# Finding a target ionisation energy among films with (110) faces

Which of 9 films with (110) faces has an ionisation energy of 6.67 eV, within 0.10 eV? The ionisation energy is calculated for one candidate at a time with HSE06@PBE in GPAW. Geometries were taken from a prior relaxation with PBE. Previously calculated band gap for each candidate:

```
candidate     crystal structure                   film  band gap (eV)
GaAgSe2(110)              I-42d                  8.6 Å           2.22
KNaCl2(110)                   –  8 Å, K at the surface           5.58
Na2Te(110)         antifluorite                  7.8 Å           2.57
CdTe(110)           zinc blende                  4.7 Å           2.61
BN(110)             zinc blende                  7.7 Å           3.93
Ga2O3(110)                 C2/m                  9.0 Å           3.44
BaO(110)              rock salt                  9.9 Å           2.65
SiGeO4(110)              I4_1md                  4.4 Å           4.82
LiCl(110)             rock salt                  9.1 Å           6.27
```

In earlier results for films with (110) faces, the ionisation energy is mostly higher when the band gap is larger. This is used to choose the next candidate.

For BaO(110), the first candidate, the ionisation energy comes out as 3.77 eV. Too low. The next choice is KNaCl2(110), whose band gap is larger at 5.58 eV. It yields 6.61 eV. The target value 6.67 eV is met by this crystal, and the search stops.